Adjustment of biaxial strain in the (001) plane for a prescribed volume per atom of SnPb3Te4 (P4/mmm)

The biaxial strain in the (001) plane at which the volume per atom of SnPb3Te4 (P4/mmm) comes to 36.4 Å³, within 0.2 Å³, is sought. Calculations were performed with PBE in VASP 6.6.1. No settings other than -2.4, -1.2, 0, +1.2 and +2.4 % were considered in the calculations.

The first run, at 0 %, gives 34.8 Å³. The next run used +1.2 %, which gave 35.6 Å³. This setting was chosen on the side indicated by physics, since stretching a crystal usually gives it more volume and the preceding value was too low. A linear estimate through the last two results gives about +2.4 %. The closest available setting, +2.4 %, is used next and yields 36.5 Å³. The target of 36.4 Å³ is met at +2.4 %, with 36.5 Å³, after three runs.